Looking through crystals that contain indium for a target value of effective hole mass

Goal: among 11 crystals that contain indium, find one with an effective hole mass of 0.44 mₑ (tolerance 0.04 mₑ). Each candidate is calculated separately in VASP at the r2SCAN level. Before these calculations, all structures had been relaxed using PBE.

Listed here: minimum direct gap for every candidate, taken from earlier calculations.

| candidate | structure | minimum direct gap (eV) |
|---|---|---|
| YSc2InN4 | R3m | 1.97 |
| Al6InAs6P | Imm2 | 1.64 |
| YAl2InN4 | P3m1 | 1.82 |
| Ga3In2AsP4 | Imm2 | 1.09 |
| InAlN2 | P-4m2 | 1.43 |
| AlInSbP | P3m1 | 0.32 |
| Ga4InN5 | R3m | 0.86 |
| Sc2AlInN4 | P3m1 | 2.32 |
| YAl2In3N6 | Cm | 1.29 |
| AlGaIn2O6 | P-6m2 | 2.49 |
| Al5Ga2InN8 | P-42m | 2.87 |

Earlier results for crystals that contain indium show that those with a larger minimum direct gap mostly have a larger effective hole mass. This guides the choice. Starting with Al5Ga2InN8, the effective hole mass comes out at 0.60 mₑ. To bring the value down, AlGaIn2O6 is chosen (minimum direct gap 2.49 eV, smaller). Result: 2.00 mₑ. The result for AlGaIn2O6 moved away from the target, against the rule of thumb. So the minimum direct gap is not all that counts. Since the value is too high, a crystal with a smaller minimum direct gap is chosen next. This is AlInSbP, with 0.32 eV, and it gives 0.18 mₑ. By a straight-line estimate the target lies at a minimum direct gap of about 0.63 eV. Next is Ga4InN5 (0.86 eV), the closest left: 0.44 mₑ. That matches. Search done after four runs.